Goal: a volume per atom of 12.840 Å³ for CaSO4 (Cmcm), within 0.020 Å³, by choosing the biaxial strain in the (100) plane. Method: PBEsol, run in VASP 6.6.1. Runs are available only at -0.5, 0, +0.5 and +1 %.

The search starts at 0 %, which gives 12.618 Å³. So far the value is too low. We know that stretching a crystal usually gives it more volume. The search therefore moves to +1 %. The result is 12.826 Å³. The target was 12.840 Å³. This result lies within the tolerance, so we stop after two runs.